## Screening crystals that contain indium for a target effective hole mass

Using CP2K and LDA, the effective hole mass of 11 crystals that contain indium is calculated candidate by candidate until one reaches 0.22 mₑ within 0.02 mₑ. Before starting, we collect the minimum direct gap of each candidate from earlier calculations in a table.

\begin{tabular}{lr}
\hline
candidate & minimum direct gap (eV) \\
\hline
AlIn2N3 (I-4m2) & 0.61 \\
In2PBr (R3m) & 1.18 \\
AlGa2InSb4 (Pm) & 0.30 \\
AlInS3 (R32) & 1.67 \\
AlGaIn3As3P2 (Cm) & 0.38 \\
InF (rock salt) & 0.51 \\
Sc3Al2InN6 (C2) & 1.69 \\
InAlN2 (Pca2\_1) & 1.71 \\
Ti2InAgO6 (I-42m) & 1.46 \\
Sc2AlInN4 (Cmmm) & 0.77 \\
AlIn3N4 (Pc) & 0.54 \\
\hline
\end{tabular}

To guide the choice, we use a trend from earlier results for crystals that contain indium: those with a larger minimum direct gap mostly have a larger effective hole mass.

A first calculation on InAlN2 returns 0.62 mₑ. To bring the value down, In2PBr is calculated (minimum direct gap 1.18 eV, smaller): 0.58 mₑ. Too high, then. Next is Sc2AlInN4, whose minimum direct gap of 0.77 eV is smaller, and it yields 0.30 mₑ. By a straight line through the two latest results, the target lies near a minimum direct gap of 0.65 eV. Trying AlIn2N3 (0.61 eV) gives 0.22 mₑ. That result matches the target of 0.22 mₑ, and the search stops after four runs.